Using LDA in GPAW 26.7.0, candidates among 12 crystals that contain aluminium are calculated one by one until one has a Debye temperature within 20 K of 573 K.

For each candidate, earlier calculations provide the volume per atom:

```json
[
  {"candidate": "AlAuO2 (R-3m)", "volume per atom (Å³)": 10.91},
  {"candidate": "TiTaAl6 (Cmmm)", "volume per atom (Å³)": 15.22},
  {"candidate": "Al2SbAs (R3m)", "volume per atom (Å³)": 25.29},
  {"candidate": "HgAl2Se4 (I-4)", "volume per atom (Å³)": 24.42},
  {"candidate": "Al2CuRh (P4/mmm)", "volume per atom (Å³)": 12.76},
  {"candidate": "InAlSb2 (P-4m2)", "volume per atom (Å³)": 30.61},
  {"candidate": "HfAlNi2 (Heusler)", "volume per atom (Å³)": 13.25},
  {"candidate": "YAlIn2N4 (P2/m)", "volume per atom (Å³)": 11.71},
  {"candidate": "ScAlInN3 (P3m1)", "volume per atom (Å³)": 10.39},
  {"candidate": "ScAlGaN3 (P3m1)", "volume per atom (Å³)": 9.44},
  {"candidate": "BaSrNbAlO6 (F-43m)", "volume per atom (Å³)": 11.81},
  {"candidate": "La2YAlO6 (R-3)", "volume per atom (Å³)": 12.53}
]
```

To choose the next candidate, use the trend seen earlier for crystals that contain aluminium: those with a larger volume per atom mostly have a lower Debye temperature.

1. The first candidate is Al2SbAs, with a Debye temperature of 328 K.
2. Since the value is too low, the search moves to a smaller volume per atom. The choice is TiTaAl6 (15.22 Å³), which gives 592 K.

The search therefore ends here, after two runs, with the crystal that reaches 573 K.